## Finding a crystal with a chosen maximum gap near the Fermi level among point defects in crystals that contain selenium

The aim is to find, among 11 point defects in crystals that contain selenium, one whose maximum gap near the Fermi level comes to 1.032 eV, within 0.030 eV. I ran rev-vdW-DF2 in Quantum ESPRESSO for one candidate at a time. Earlier calculations give the distance to the site's neighbours for all candidates. I list them below.

```
candidate   crystal structure                                         defect  mean distance to neighbours (Å)
Mo2SeS3                 P-6m2                     Cl-doped, cell of 36 atoms                             2.48
GeSb2Te3Se                 Pm                      I-doped, cell of 28 atoms                             3.05
W4TeSe7                  P3m1                      I-doped, cell of 36 atoms                             2.81
Ge2SeS                 Pmn2_1                                       6.25% Li                             2.43
Pb4Se3S                  Pmm2                                        8.33% I                             3.32
Hf3SeS5                  P3m1                     Zr-doped, cell of 36 atoms                             2.62
Mo2Te2SeS                P3m1                     Ta-doped, cell of 24 atoms                             2.62
WMoTe2Se2                P3m1                     Nb-doped, cell of 24 atoms                             2.67
ScGe2SbSe5               P3m1                                          5% Cl                             2.67
SiSe2                    Ibam  25% Al, +1% biaxial strain in the (100) plane                             2.40
Mo2Te3Se                 P3m1                                       8.33% As                             2.53
```

In my earlier results for point defects in crystals that contain selenium, those with a larger distance to the site's neighbours mostly have a smaller maximum gap near the Fermi level. I used this to guide the choice, but only within point defects in crystals that contain selenium. The search began with ScGe2SbSe5 with 5% Cl, which gave a maximum gap near the Fermi level of 0.650 eV. That is too low, so I moved to a crystal with a smaller distance to the site's neighbours: SiSe2 with 25% Al, at 2.40 Å. It gave 1.514 eV. From a linear estimate through the last two results, the target lies near a distance to the site's neighbours of 2.55 Å. The closest remaining candidate is Mo2Te3Se with 8.33% As, at 2.53 Å. It gave 0.374 eV. A straight line through the last two results puts the target at a distance to the site's neighbours of about 2.45 Å. Of the candidates left, Ge2SeS with 6.25% Li comes nearest with 2.43 Å, and it gave 1.016 eV. This crystal is the one I was looking for, so the search ends here.